On the density of crystals of four elements and the search for a target value

Among 8 crystals of four elements, we seek one with a density of 6.28 g/cm³ within 0.10 g/cm³. The density is calculated for one candidate at a time with PBE in CP2K. The mean atomic mass of each candidate, already known, is listed below.

| candidate | mean atomic mass (u) |
|---|---|
| Cs2Y2S3O (Pm) | 69.5 |
| CaTiMoO6 (P312) | 31.1 |
| YScMn2O6 (P-3m1) | 34.0 |
| ZrTi2MoC4 (P2/m) | 41.4 |
| Ti3Al6Ni2W (P2/m) | 50.6 |
| CdCuSn2O6 (R3) | 50.9 |
| GaFeNiPt (F-43m) | 94.8 |
| HfTiV2Si4 (Pm) | 55.1 |

For crystals of four elements, prior data suggest that the mean atomic mass and the density rise together: a higher mean atomic mass mostly coincides with a higher density. This relation is used to guide the search.

We begin with GaFeNiPt, for which the density comes out as 11.62 g/cm³. The value lies above the target. The next candidate, Ti3Al6Ni2W, has a lower mean atomic mass of 50.6 u and gives 5.68 g/cm³. A straight line through the last two results places the target at a mean atomic mass of about 55.1 u. Among the remaining candidates, HfTiV2Si4 (55.1 u) comes closest and gives 6.24 g/cm³. Its result meets the target of 6.28 g/cm³, so this is the crystal that was looked for.